Here the aim was a shear modulus of 15.0 GPa, within 1.0 GPa, among 9 crystals that contain cadmium. Each candidate was calculated in turn at the PET-OMat-S level in UPET 0.3.1. Earlier calculations provide the mean nearest-neighbour distance for every candidate, as given below.

```
candidate,mean nearest-neighbour distance (Å)
Mg2BeCd2HgSe6 (Pm),2.501
Sr3CdFe2O6 (C2/m),2.192
CdPbAsP (Cc),2.633
MgCd3HgSe5 (Cm),2.652
Cd3TeSeS (Cm),2.645
CdSe (NiAs type),2.887
BeCdSi2P4 (I-4),2.277
ZnCd2SeS2 (P3m1),2.514
Be3Cd3SeS5 (Cm),2.235
```

For crystals that contain cadmium, earlier results indicate that the shear modulus is mostly lower where the mean nearest-neighbour distance is larger. This served as a guide in the search.

For Mg2BeCd2HgSe6, the first candidate, the calculated shear modulus is 17.0 GPa.

With the value above the target, we turned to ZnCd2SeS2, whose mean nearest-neighbour distance is larger at 2.514 Å, giving 19.7 GPa.

Moving away from the target, the result of ZnCd2SeS2 shows that the mean nearest-neighbour distance is not the only relevant factor. We continued with further candidates. Next, CdPbAsP was chosen for its larger mean nearest-neighbour distance of 2.633 Å, since the previous value was too high. It yields 19.5 GPa.

Being too high, the value calls for a larger mean nearest-neighbour distance. For MgCd3HgSe5, with 2.652 Å, the result is 15.2 GPa.

Since its value matches the target of 15.0 GPa within the tolerance, this crystal is the one that was looked for.